## Volume per atom of Ni8BiSbAs6 (Fmm2) as a function of strain along [001] under uniaxial stress

The goal is the strain along [001] under uniaxial stress at which Ni8BiSbAs6 (Fmm2) has a volume per atom of 15.576 Å³, to within 0.010 Å³. Runs use SevenNet-l3i5 in SevenNet. Runs are only possible at the settings -3, -1.5, 0, +1.5 and +3 %.

Starting at +3 %, the result is 15.708 Å³. So far the result is too high. It is known that stretching a crystal usually gives it more volume, so 0 % is the next setting to try. It gives 15.574 Å³. This matches the target of 15.576 Å³ within tolerance. The search stops after two runs.